Objective: find the biaxial strain in the (0001) plane at which the volume per atom of Se (P3_121) reaches 29.22 Å³ within 0.07 Å³. Each run is a MACE-MPA-0+D3(BJ) calculation in MACE. Runs are available only at the following settings: 0, +1, +2 and +3 %.

First run: setting +2 %, result 29.45 Å³. Because stretching a crystal usually gives it more volume, and the value obtained so far is too high, the search moves to 0 %. This run gives 28.72 Å³. The last two results, joined by a straight line, put the target near +1.4 %. The run is made at +1 %, the closest available setting, and gives 29.08 Å³. Between +1 % and +2 %, two neighbouring settings, the computed value passes through the target of 29.22 Å³. Neither run lies within the tolerance, however. The nearest value, 29.08 Å³, belongs to +1 %. A linear fit through both results reaches the target at about +1.4 %.